The question was at which biaxial strain in the (111) plane the density of ScIn3 (Cu3Au type) comes to 6.947 g/cm³, within 0.005 g/cm³. We answered it with PET-OMat-S calculations in UPET 0.3.1. No setting other than -1.5, -1, -0.5 and 0 % is accessible to the calculations.

At 0 %, the first calculation gave 6.873 g/cm³. So far the result is too low. It is known that stretching a crystal usually lowers its density. The search therefore moves to -0.5 %. There the value is 6.908 g/cm³.

Drawing a straight line through the last two results gives about -1.06 % for the target. The closest setting available, -1 %, gave 6.945 g/cm³. This lies within the tolerance of the target value. No further runs are needed.